# Finding the right pressure for a chosen band gap in MgF2 (rutile)

We look for the pressure that gives MgF2 (rutile) a band gap of 11.710 eV, within 0.020 eV. Each run is a G0W0@PBE calculation in VASP 6.6.1. The crystal structures were relaxed beforehand with a different method, r2SCAN. Runs were possible at a fixed set of settings only. These were 0, 2.5, 5, 7.5 and 10 GPa.

The search begins at 0 GPa, with a result of 11.502 eV.

The search began at an extreme setting. The result came out too low. Only settings on one side can raise it, so 2.5 GPa is next. The new value is 11.669 eV.

The value moved toward the target but stopped short. The next run, at 7.5 GPa, gives 11.928 eV.

Since 2.5 GPa and 7.5 GPa fall on either side of the target, 5 GPa comes next. It yields 11.781 eV.

The search ends without a match. The target of 11.710 eV lies between the results for 2.5 GPa and 5 GPa, two neighbouring settings. Neither result is within the tolerance. The closest is 2.5 GPa, with 11.669 eV. A straight line between the two results reaches the target at about 3.4 GPa.

All of these runs are collected in the table below. They appear in the order they were made.

| pressure (GPa) | band gap (eV) |
|---|---|
| 0 | 11.502 |
| 2.5 | 11.669 |
| 7.5 | 11.928 |
| 5 | 11.781 |